Target: an in-plane stress of -1.568 GPa ± 0.300 GPa for Zn4CdSe3S2 (R3m). Parameter varied: biaxial strain in the (0001) plane. Method: PBEsol, VASP. The protocol allows calculations at -2.4, -1.2, +1.2 and +2.4 % and at no intermediate or further settings.

Run 1, at +2.4 %, gives 2.803 GPa.

The current result is too high. It is known that more stretching needs more tensile stress, so the search moves to +1.2 %, where the value is 1.444 GPa.

Estimate (straight line through the last two runs): about -1.5 %. Next run at -1.2 %, nearest available. Result: -1.553 GPa.

This meets the target of -1.568 GPa within the tolerance, and the search stops here.